Finding the biaxial strain in the (0001) plane that gives AlN (wurtzite) a chosen minimum optical phonon frequency

We want to find the biaxial strain in the (0001) plane at which AlN (wurtzite) has a minimum optical phonon frequency of 240.8 cm⁻¹, give or take 0.5 cm⁻¹. To do so, we run calculations with PBEsol in the unnamed plane-wave code. The calculations can only be carried out at a fixed set of settings, namely -0.75, 0, +0.75 and +1.5 %.

At 0 %, the starting point, the result is 235.0 cm⁻¹. This falls short of the target. One result alone cannot tell us the direction to go, so we try +0.75 % next and get 237.9 cm⁻¹.

A linear estimate from the last two runs puts the target near +1.50 %. The nearest setting we can use is +1.5 %, and it yields 240.8 cm⁻¹. This is close enough to the target of 240.8 cm⁻¹, so the search stops after three runs.

The following table gathers the runs from the account above, from first to last.

| strain (%) | min. optical phonon at Γ (cm⁻¹) |
|---|---|
| 0 | 235.0 |
| 0.75 | 237.9 |
| 1.5 | 240.8 |